**Search over pressure for a target density in LiCoSeO (R3m)**

This section follows a search for the pressure that brings the density of LiCoSeO (R3m) to 5.94 g/cm³, with a tolerance of 0.03 g/cm³, based on PBEsol runs in Quantum ESPRESSO 7.5. Runs are available at 0, 1.5, 3, 4.5 and 6 GPa and at no other settings, which means the setting in question can only be one of these.

The initial run is made at 0 GPa and gives 5.41 g/cm³. It is known that pressure raises the density. With the current value too low, this pointed the search toward 3 GPa, and the run there gave 5.72 g/cm³. Drawing a straight line through the two most recent points puts the target at roughly 5.1 GPa, and the run at 4.5 GPa, the nearest available setting, yields 5.83 g/cm³. From a straight line through the last two runs, the target should be reached at about 6.0 GPa. The next run is therefore made at 6 GPa, the nearest setting available, and gives 5.94 g/cm³. That is close enough to 5.94 g/cm³ to fall within the tolerance, and no further runs were needed.